Searching over the biaxial strain in the (0001) plane for a wanted mean nearest-neighbour distance of TiFeO3 (R-3)

Here we search for the biaxial strain in the (0001) plane that gives TiFeO3 (R-3) a mean nearest-neighbour distance of 1.9616 Å, to within 0.0020 Å. The calculations are done with PBE, using GPAW. The settings available to us are limited to 0, +1, +2 and +3 %, so the search has to stay within these values.

We begin at +2 %. This first run gives 1.9559 Å. Let us use what we know from physics. The current value is too low, and stretching a crystal usually moves its atoms apart. That points us toward +3 %, and the calculation gives 1.9651 Å. The search ends without a matching setting. The target of 1.9616 Å lies between the results for +2 % and +3 %, which are neighbouring settings, but neither result is within the tolerance. The closer of the two is +3 %, with 1.9651 Å. A straight line between the two results would reach the target at about +2.6 %.